**Which of the films that contain niobium has the wanted density of states near the Fermi level**

Target density of states near the Fermi level: 0.59 states/eV per atom, within 0.02 states/eV per atom. Candidates: 11 films that contain niobium. Calculated one by one, PBEsol, GPAW.

Known from earlier runs: the mean nearest-neighbour distance of each candidate. See the table.

```
candidate	crystal structure	film	mean nearest-neighbour distance (Å)
TiNbSi4(100)	Amm2	3.5 Å	2.4662
NbN(11-20)	WC type	10.3 Å	2.1491
NbS(11-20)	WC type	8.2 Å	2.4617
NbW3(010)	Cmmm	6.8 Å	2.7048
Nb2Al(11-20)	P6_3/mmc	9.3 Å	2.6881
Ti3Nb2Ge10(001)	–	11 Å, Nb at the surface	2.6183
ZrNbC2(10-10)	R-3m	3.7 Å	2.1166
Nb2MoSi6(001)	C222	6.5 Å	2.5526
Nb2WMo2(100)	C2/m	13.0 Å	2.6557
TaNbCS(010)	Imm2	7.9 Å	2.2510
TiNbRu2(110)	P4/mmm	4.3 Å	2.5452
```

For films that contain niobium, a larger mean nearest-neighbour distance mostly goes with a higher density of states near the Fermi level. That is from earlier results. We use it to pick the next candidate.

Nb2WMo2(100) first. Result: 0.66 states/eV per atom. The value is too high. With a smaller mean nearest-neighbour distance of 2.6183 Å, Ti3Nb2Ge10(001) is next and gives 0.83 states/eV per atom. Ti3Nb2Ge10(001) moved away from the target, against the rule of thumb. So mean nearest-neighbour distance is not all that counts. Search continues. Over target, so smaller mean nearest-neighbour distance next. Candidate TiNbSi4(100), mean nearest-neighbour distance 2.4662 Å. Result: 0.99 states/eV per atom. TiNbSi4(100) does not follow the rule. Other factors besides mean nearest-neighbour distance matter. Going on. Over target, so smaller mean nearest-neighbour distance next. Candidate ZrNbC2(10-10), mean nearest-neighbour distance 2.1166 Å. Result: 0.32 states/eV per atom. Linear estimate for mean nearest-neighbour distance: 2.2575 Å. TaNbCS(010) is closest among those left, with 2.2510 Å. Value 0.60 states/eV per atom. So this crystal meets the target of 0.59 states/eV per atom. Search finished after five runs.